We want the strain along [001] under uniaxial stress at which TiGa5Co (P4/mmm) has a volume per atom of 15.52 Å³, within 0.01 Å³. To find it, runs are made with PBE in GPAW 26.7.0. Only the settings -2, -1, 0, +1 and +2 % are available for calculation.

Starting at 0 %, we obtain 15.56 Å³. The value so far is too high. Since stretching a crystal usually gives it more volume, the next setting to try is −2 %, which gives 15.45 Å³. Drawing a straight line through the last two results, we expect the target at about −0.7 %. The nearest setting we can use is −1 %. It gives 15.50 Å³. Since −1 % and 0 % are adjacent settings whose results lie on opposite sides of 15.52 Å³, and neither is close enough, no setting satisfies the tolerance. The best available is −1 %, which gives 15.50 Å³. Linear interpolation suggests the target would lie at about −0.7 %.